## Searching crystals that contain titanium for a target formation energy

This page records a search among 13 crystals that contain titanium for a formation energy of -2.47 eV/atom, with a tolerance of 0.10 eV/atom. Each candidate is calculated in turn with r2SCAN in VASP 6.6.1.

For every candidate, the mean atomic mass is known in advance and is listed below.

| candidate | structure | mean atomic mass (u) |
|---|---|---|
| TiNi2Sn | Heusler | 71.0 |
| TiTaAlRu | P4mm | 89.2 |
| TiNbAl2Ru | I4mm | 59.2 |
| LiZrTiBiO6 | Cm | 45.1 |
| TiTa2W2C5 | I4/mmm | 83.8 |
| SrCaTi2O6 | P4/mmm | 31.9 |
| TiW | P3m1 | 115.9 |
| Ti2NiPd3Ge3 | Amm2 | 76.8 |
| Ti2TaNbN4 | R3m | 53.2 |
| TiCoO3 | R-3 | 31.0 |
| TiV7O16 | P1 | 27.5 |
| TiMoSi2 | P-6m2 | 50.0 |
| Zr2HfTiO8 | P2 | 44.7 |

Earlier results for crystals that contain titanium show that those with a higher mean atomic mass mostly have a higher formation energy, which guides the choice.

Starting with TiW, the result is 0.30 eV/atom. The result is too high. Choosing a lower mean atomic mass, we take TiNbAl2Ru, whose mean atomic mass is 59.2 u, and get -0.46 eV/atom. Too high, then, so we look for a lower mean atomic mass and pick TiCoO3 (31.0 u). The result is -2.52 eV/atom. The result meets the target of -2.47 eV/atom, so this is the crystal we wanted.